Calculations with PBE0 in VASP 6.6.1, one candidate at a time, should find which of 14 crystals of space group F-43m that contain oxygen has a band gap of 8.4 eV within 0.1 eV. We use crystal structures that PBEsol relaxed beforehand.

Each candidate comes with a known mean atomic mass, as listed below:

| candidate | mean atomic mass (u) |
|---|---|
| BaSrHfTiO6 | 55 |
| SrLiHfBiO6 | 58 |
| SiCO4 | 17 |
| ZrSiO4 | 31 |
| BaSrVGaO6 | 44 |
| SnSiO4 | 35 |
| Mg4SiPbO8 | 33 |
| Mg4SiGeO8 | 23 |
| Mg4HfSiO8 | 31 |
| HfGeO4 | 53 |
| BaSrTiSnO6 | 49 |
| BaNaCeAsO6 | 47 |
| Mg4SiSnO8 | 27 |
| KSrHfBiO6 | 61 |

The choice follows a trend from earlier results for crystals of space group F-43m that contain oxygen: those with a higher mean atomic mass mostly have a smaller band gap.

The first candidate, BaSrVGaO6, gives 3.6 eV. The result lies below the target. We therefore turn to SiCO4, whose mean atomic mass of 17 u is lower, and obtain 8.3 eV. That matches the target of 8.4 eV, and the search stops after two runs.